Calculations (PBEsol, GPAW) are used to find at which biaxial strain in the (001) plane the volume per atom of TiWSi4 (F222) equals 13.574 Å³, to within 0.030 Å³. Calculations can be carried out at -1.6, -0.8, 0, +0.8 and +1.6 % and at no other settings.

The first run is made at +0.8 %. Result: 13.726 Å³.

Because stretching a crystal usually gives it more volume, and the value obtained so far is too high, the search was moved to 0 %. This run gave 13.575 Å³.

This is within the tolerance, and the search ends.